Question: at which biaxial strain in the (010) plane does the density of TiO2 (Pbca) reach 4.13 g/cm³, within 0.01 g/cm³? Calculations with MACE-MPA-0+D3(BJ) in MACE 0.3.16 answer it. Runs are possible only at -1.6, -0.8, 0, +0.8 and +1.6 %.

The first run, at +0.8 %, gives 4.04 g/cm³. The value so far is too low. Since stretching a crystal usually lowers its density, the next run uses −0.8 %, which gives 4.10 g/cm³. Drawing a straight line through the last two results puts the target near −1.60 %. The closest available setting is −1.6 %, which gives 4.13 g/cm³. The result is within tolerance, which ends the search after three runs.